At which biaxial strain in the (001) plane does the mean nearest-neighbour distance of Zn2Be2Te3S (Cm) come to 2.343 Å, within 0.002 Å? Calculations with PBEsol in VASP 6.6.1 give the answer. Results can be looked up for the settings 0, +1, +2 and +3 %, but not for any intermediate setting.

We start at 0 %, which gives 2.329 Å. We know that stretching a crystal usually moves its atoms apart. With the value too low, the next run uses +2 % and gives 2.349 Å. Drawing a straight line through the last two results, we expect the target at about +1.4 %. The run at +1 %, the nearest setting we can use, gives 2.339 Å. The target of 2.343 Å lies between the results for +1 % and +2 %, two neighbouring settings, and neither comes close enough. The best available is +1 % at 2.339 Å. Interpolating linearly between them puts the target at roughly +1.4 %.